Which of 10 point defects in crystals that contain sodium has a defect formation energy of -7.1 eV, within 0.2 eV? To find out, I calculated the defect formation energy of the candidates one at a time with PBE in VASP.

The following table gives the outward shift of the neighbours of the candidates, taken from earlier calculations.

| candidate | crystal structure | defect | mean outward shift of neighbours (Å) |
|---|---|---|---|
| Na3ZrF8 | Cmcm | Zr-on-Na antisite (site 2 of 2), cell of 24 atoms | -0.280 |
| Na2Ag2BrCl3 | Pmm2 | Cl-on-Br antisite, +2.4% biaxial strain in the (001) plane, cell of 32 atoms | -0.074 |
| NaLiTa2O6 | R3 | Li-on-Na antisite, cell of 40 atoms | -0.074 |
| NaAu2 | cubic Laves | Au vacancy, cell of 23 atoms | -0.039 |
| KNaSb2O6 | R3 | Sb vacancy (site 1 of 2), cell of 29 atoms | 0.232 |
| Na2NbSbO6 | R3 | O vacancy (3-fold site), cell of 39 atoms | 0.115 |
| Na3ICl2 | P-3m1 | Na vacancy (next to 3 Cl and 3 I), cell of 23 atoms | 0.060 |
| NaLiTaNbO6 | C2 | O vacancy (site 2 of 3), cell of 29 atoms | 0.045 |
| NaAg2 | cubic Laves | Ag vacancy, cell of 23 atoms | -0.012 |
| NaCuO | I4/mmm | Na vacancy, cell of 35 atoms | 0.163 |

To choose the next candidate, I relied on earlier results for point defects in crystals that contain sodium: those with a larger outward shift of the neighbours mostly show a higher defect formation energy. Starting with the Sb vacancy in KNaSb2O6, I obtained a defect formation energy of 12.2 eV. That is too high, so I took a crystal with a smaller outward shift of the neighbours next: the Zr-on-Na antisite in Na3ZrF8, with an outward shift of the neighbours of -0.280 Å. It gave -7.1 eV. At -7.1 eV, the Zr-on-Na antisite in Na3ZrF8 meets the target of -7.1 eV, and no further runs were needed after two runs.